The aim was to find, among 10 crystals that contain mercury, a crystal whose density is 3.9 g/cm³ to within 0.2 g/cm³. Each candidate was calculated separately using PBE in VASP 6.6.1. Below, the candidates are listed with their mean atomic mass, known in advance.

```json
[
  {"candidate": "AuHg3", "structure": "Pm-3n", "mean atomic mass (u)": 199.69},
  {"candidate": "Cd3HgS4", "structure": "P3m1", "mean atomic mass (u)": 83.26},
  {"candidate": "BaHg2TeC", "structure": "P3m1", "mean atomic mass (u)": 135.62},
  {"candidate": "LiSmHg2", "structure": "Heusler", "mean atomic mass (u)": 139.62},
  {"candidate": "Ca3Hg3As2P", "structure": "P-6", "mean atomic mass (u)": 100.31},
  {"candidate": "Mg2HgTe2Se", "structure": "I-4m2", "mean atomic mass (u)": 97.23},
  {"candidate": "KHgCl3", "structure": "cubic perovskite", "mean atomic mass (u)": 69.21},
  {"candidate": "HgSn2N2", "structure": "P4mm", "mean atomic mass (u)": 93.20},
  {"candidate": "Mg2Hg2Te3Se", "structure": "Pmm2", "mean atomic mass (u)": 113.95},
  {"candidate": "ZnHgTeSe", "structure": "Pmm2", "mean atomic mass (u)": 118.14}
]
```

As a guide, earlier results for crystals that contain mercury suggest that a higher mean atomic mass usually goes with a higher density, and candidates are chosen on that basis.

1. For the first candidate, AuHg3, the density comes out as 14.3 g/cm³.
2. That is too high, so the next candidate should have a lower mean atomic mass: KHgCl3, at 69.21 u. It gave 3.8 g/cm³.

This is the crystal in question, and the search ends after two runs.